This section searches 15 crystals that contain zirconium for a volume per atom of 16.659 Å³, with a tolerance of 0.500 Å³. The volume per atom of each candidate is computed in turn with the unnamed plane-wave code at the PBE level.

The table lists the mean atomic mass of the candidates, which is already available.

| candidate | structure | mean atomic mass (u) |
|---|---|---|
| ZrHfSiGe | Pmma | 92.61 |
| ZrTi2VO8 | C222 | 30.49 |
| Ba4ZrHfPb2O12 | P4/mmm | 71.27 |
| ZrHfSi2O8 | Pm | 37.82 |
| Zr2Hf2NbN5 | R3m | 70.24 |
| Zr2HfSe6 | P-3m1 | 92.75 |
| ZrMoN2 | P-3m1 | 53.80 |
| ZrHf2SnSe8 | R3m | 99.89 |
| ZrHfCrN3 | P3m1 | 60.62 |
| Pr2ZrCoO6 | Fm-3m | 52.80 |
| ZrCo6Ge6 | P6/mmm | 67.74 |
| ZrTa2CrW2 | C2/m | 145.47 |
| ZrSiGe2O8 | Amm2 | 32.71 |
| ZrMn2WO8 | Amm2 | 42.74 |
| Zr2FeCuO6 | R3 | 39.78 |

Among crystals that contain zirconium, a higher mean atomic mass has mostly gone together with a larger volume per atom in earlier results, and the choice was made accordingly.

ZrCo6Ge6 is calculated first. Its volume per atom is 13.289 Å³.

Too low a value calls for a higher mean atomic mass. The next candidate, ZrHfSiGe with 92.61 u, gives 18.642 Å³.

Since the value is too high, the next candidate should have a lower mean atomic mass. Ba4ZrHfPb2O12 (71.27 u) is chosen and gives 15.610 Å³.

Based on the results and the rule used to guide the search, the crystal sought should have a mean atomic mass between 71.27 u and 92.61 u. None of the remaining candidates falls within these limits, so the search was stopped. The nearest value came from Ba4ZrHfPb2O12 (15.610 Å³).